**Which of the crystals of space group Fm-3m meets the minimum direct gap requirement**

Among 11 crystals of space group Fm-3m, the task is to find one with a minimum direct gap of 1.97 eV, within 0.20 eV. The minimum direct gap is calculated with PBEsol in CP2K, one candidate at a time. Before these calculations, the structures were relaxed with PBE.

Each candidate's mean atomic mass is already available and is shown in the table below.

```
candidate   mean atomic mass (u)
MgPb2TeO6                     66
Ba2TaBiSe6                   114
Cs2InTlF6                     70
Cs2LiYCl6                     57
TaPb2SbO6                     81
TaPb2AsO6                     77
TaPb2BiO6                     90
RbKMn2F6                      35
Ba2MgTeO6                     52
Ba2TaBiO6                     76
Ba2ZnMoO6                     53
```

For crystals of space group Fm-3m, earlier results indicate that the minimum direct gap is mostly smaller where the mean atomic mass is higher. The choice of candidates follows this trend. First, Ba2ZnMoO6 is calculated, giving 2.32 eV. The result is above the target. We therefore move to a crystal with a higher mean atomic mass, namely Cs2LiYCl6 (57 u), which gives 4.83 eV. For Cs2LiYCl6, the value moved away from the target rather than toward it. The mean atomic mass is therefore not all that counts, and the search goes on. Since the value is too high, the next choice is TaPb2BiO6, with a higher mean atomic mass of 90 u. The result is 1.07 eV. From the last two results, a straight line reaches the target at a mean atomic mass of roughly 82 u. The remaining candidate closest to this is TaPb2SbO6, at 81 u, and it gives 0.46 eV. With TaPb2SbO6, the value moved away from the target despite the rule of thumb, so the mean atomic mass is not the whole story. The search carries on from here. Since the value is too low, the next choice is MgPb2TeO6, with a lower mean atomic mass of 66 u. The result is 2.08 eV. This is the crystal the search was looking for.